Which of 9 crystals of space group P4/mmm that contain germanium has a volume per atom of 15.9 Å³, within 0.7 Å³? To find out, we calculate the volume per atom with LDA in VASP 6.6.1, one candidate at a time.

For each candidate we already know the mean atomic mass, as the following table shows.

```
candidate	mean atomic mass (u)
Ba6SiGeO2	95.67
ZnCr6GeC2	47.40
TiTaGe2	93.52
CoNi3Ge8	68.00
Co2SiGe	54.65
GeSnTe2	111.63
Fe2Ni4SiGe	55.90
Ca6SiGeO2	37.32
Sr6SiGeO2	65.84
```

Our choice was guided by earlier results for crystals of space group P4/mmm that contain germanium, which show that those with a higher mean atomic mass mostly also have a larger volume per atom.

1. We start with CoNi3Ge8. Its volume per atom is 14.6 Å³.
2. This is too low, so we next take a crystal with a higher mean atomic mass: TiTaGe2, whose mean atomic mass is 93.52 u. It gives 15.6 Å³.

That matches the target of 15.9 Å³, and so this crystal is the one sought. The search took two runs in total.